Our question concerns Ta2Co (I4/mcm): what biaxial strain in the (001) plane brings its density to 14.676 g/cm³, give or take 0.030 g/cm³? To find out, we run SevenNet-l3i5 calculations in SevenNet. You are limited to the settings -2, -1, 0, +1 and +2 %, and no runs can be made at values in between.

Our first run is at 0 %, and it comes out at 14.944 g/cm³.

Our current result is too high, and we know that stretching a crystal usually lowers its density. This tells us which side of the range to search, and the next run, with +2 %, gives 14.684 g/cm³. This meets the target of 14.676 g/cm³ within the tolerance, and the search is complete.